The aim is to find the pressure that brings the mean nearest-neighbour distance of LaAlO3 (cubic perovskite) to 1.9950 Å, within 0.0020 Å. This is done by a sequence of calculations with LDA in CP2K. The settings open to calculation are restricted to 0, 3, 6, 9 and 12 GPa.

At 0 GPa, the first run yields 2.0275 Å.

The value obtained so far is too high. Since pressure usually brings the atoms closer together, the next run is made at 3 GPa, which gives 2.0184 Å.

From a straight line through the two most recent results, the target is expected at about 10.7 GPa. At 12 GPa, the closest setting available, 1.9942 Å is obtained.

This value lies within the tolerance of the target, so the search is concluded after three runs.